We now ask at which strain along [010] under uniaxial stress the minimum direct gap of Cd3Br2Cl2F2 (Fmmm) reaches 2.14 eV, to within 0.01 eV, and we answer this with calculations using PBEsol in VASP. The calculations, however, can be carried out only at -1, 0, +1 and +2 %, so any answer has to come from among these settings.

At +1 %, the first calculation gives a value of 2.06 eV.

This is too low, and a single run does not tell us which way to move, so we make a second run at -1 %. It gives 2.14 eV.

With 2.14 eV at -1 %, the target of 2.14 eV is reached, and the search ends after two runs.